**Locating the share of La replaced by Y at which LaLuO3 (Pnma) attains a given median optical transition energy**

For LaLuO3 (Pnma), the share of La replaced by Y is sought at which the median optical transition energy equals 9.15 eV to within 0.01 eV. The calculations employ r2SCAN and were run in VASP 6.6.1. The structures used here were relaxed beforehand with PBEsol. Calculations can be carried out only at the following settings: 0, 50, 75 and 100 %.

The initial run was made at 100 % and produced 9.26 eV. The first run used the setting at one end of the range, and its value came out too high. That leaves only the settings on one side, so 75 % is tried next. It gives 9.21 eV. A linear estimate from the last two results places the target at about 45 %. The run was made at 50 %, the closest setting available, and yielded 9.15 eV. The result is within the tolerance, so no further runs are required.